For Mg2ZnSnO4 (I4mm), the task is to find the pressure at which the density comes to 5.511 g/cm³, give or take 0.010 g/cm³. The runs were done with PBEsol in VASP. Since the calculations can only be done at 0, 2, 4 and 6 GPa, the question really comes down to which of these settings gets closest.

I started at 0 GPa, which gives 5.299 g/cm³. The current result is too low, and pressure raises the density. Putting those two together, the next setting to try was 4 GPa. It gave 5.508 g/cm³. Since this is within the tolerance, the search is finished, with two runs in total.